Strain along [010] under uniaxial stress as a control parameter for the volume per atom of HfTa4C5 (C2/m)

This section determines the strain along [010] under uniaxial stress at which the volume per atom of HfTa4C5 (C2/m) equals 11.08 Å³ to within 0.01 Å³, using PBEsol calculations in VASP 6.6.1. Runs can be performed at -2.4, -1.6, -0.8 and 0 % and at no other settings.

A first calculation at 0 % gives 11.17 Å³.

The current value is too high. It is known that stretching a crystal usually gives it more volume. The search therefore moves to -1.6 %, which yields 11.08 Å³.

The result is within the tolerance, so the search is complete after two runs.